Runs with r2SCAN+D4 in the unnamed plane-wave code are used to find the share of Ca replaced by Mg at which Ca3N2 (R-3c) reaches a lattice parameter a of 6.01 Å. A deviation of up to 0.07 Å is accepted. We can run at 0, 50, 83.3 and 100 %. No other settings are possible.

First run: at 50 %, the value is 5.80 Å. Too low so far. To find the direction, we try 83.3 %. The result is 5.53 Å. The last two runs, joined by a straight line, hit the target near 24 %. The closest available setting is 0 %, which gives 6.15 Å. Between 0 % and 50 % the result passes the target of 6.01 Å. Still, neither setting comes within the tolerance. We report 0 %, with 6.15 Å, as the closest. The target would be reached at about 20 % on a straight line between them.